Calculations with SevenNet-l3i5 in SevenNet are used to identify which of 15 crystals of space group P3m1 that contain arsenic has a maximum zone-centre phonon frequency without LO shift of 272 cm⁻¹, to within 7 cm⁻¹. They are done one candidate at a time.

The table below lists the bulk modulus of every candidate, taken from earlier calculations.

| candidate | bulk modulus (GPa) |
|---|---|
| Al3SbAsP | 60.2 |
| GaInBAs3 | 57.1 |
| Al2In4As3P3 | 59.2 |
| In2SbAs | 41.8 |
| In3SbAsP | 42.3 |
| Al3AsP2 | 80.6 |
| MgSnAs2 | 44.2 |
| Ga3SbAs2 | 52.4 |
| In6As5P | 49.7 |
| Al6As5P | 68.5 |
| Al2BSb2As | 56.6 |
| Ga3AsP2 | 66.8 |
| Al2Ga4As3P3 | 66.5 |
| In3AsP2 | 55.1 |
| Ga6As5P | 62.2 |

Earlier results for crystals of space group P3m1 that contain arsenic show that those with a higher bulk modulus mostly have a higher maximum zone-centre phonon frequency without LO shift. This guides the choice of the next candidate. We begin with Al3AsP2, which gives 414 cm⁻¹. The result exceeds the target. The next candidate therefore has a lower bulk modulus: Ga3AsP2 (66.8 GPa), which gives 341 cm⁻¹. A linear estimate from the last two results suggests a bulk modulus of about 53.8 GPa. The closest remaining candidate is In3AsP2, at 55.1 GPa, which yields 327 cm⁻¹. Since the value lies above the target, In6As5P follows, with its lower bulk modulus of 49.7 GPa. It yields 311 cm⁻¹. This is too high, so a crystal with a lower bulk modulus is chosen next: MgSnAs2, with a bulk modulus of 44.2 GPa. It gives 270 cm⁻¹. With this value the target of 272 cm⁻¹ is met within the tolerance, and this crystal is taken as the one sought.